# Biaxial strain in the (110) plane required for a target volume per atom in Sn (diamond)

The question here is at which biaxial strain in the (110) plane the volume per atom of Sn (diamond) reaches 34.986 Å³, within 0.040 Å³. Calculations with GFN1-xTB in tblite are used to answer it. Runs are possible at 0, +0.75, +1.5 and +2.25 % and at no other setting.

At 0 %, the first calculation gives 34.427 Å³. So far the result is too low. It is known that stretching a crystal usually gives it more volume, and this points to +0.75 % as the next setting. That run gives 34.703 Å³.

The straight line through the last two points crosses the target at about +1.52 %. Running at +1.5 %, the closest available setting, gives 34.980 Å³. This meets the target: at +1.5 %, the value is 34.980 Å³. In total, three runs were needed.